Which of 13 crystals that contain cadmium has a longitudinal speed of sound of 3.497 km/s, within 0.090 km/s? The longitudinal speed of sound is calculated for one candidate at a time, with PET-OMAD-S in UPET. The table lists the volume per atom of each candidate, taken from earlier calculations.

| candidate | volume per atom (Å³) |
|---|---|
| Cd3TeSeS (P3m1) | 28.9 |
| SrCd2P2 (P-3m1) | 23.1 |
| GaCd3N (Pm-3m) | 18.7 |
| Mg2Cd2SeS3 (Cmmm) | 19.4 |
| CdCu2SnSe4 (Ama2) | 24.0 |
| MgCd3Te4 (P-4m2) | 34.0 |
| Cd3SnTe4 (Imma) | 27.8 |
| ZnCd2Hg2S5 (Cm) | 23.7 |
| Cd3Pt3Sn2 (Pm) | 19.0 |
| ZnCd2Te3 (Pm) | 32.0 |
| Ca2CdCuS4 (P4/mmm) | 19.9 |
| CdPb3Te2SeS (P1) | 28.5 |
| Zn3CdO4 (Pm-3m) | 10.7 |

Earlier results indicate that, for crystals that contain cadmium, the longitudinal speed of sound is mostly lower where the volume per atom is larger. The choice of candidates follows this pattern.

1. For SrCd2P2, the first candidate, the calculated longitudinal speed of sound is 4.480 km/s.
2. Since the value is too high, we turn to Cd3TeSeS, with a larger volume per atom of 28.9 Å³. The result is 3.510 km/s.

This crystal meets the target within the tolerance, which ends the search after two runs.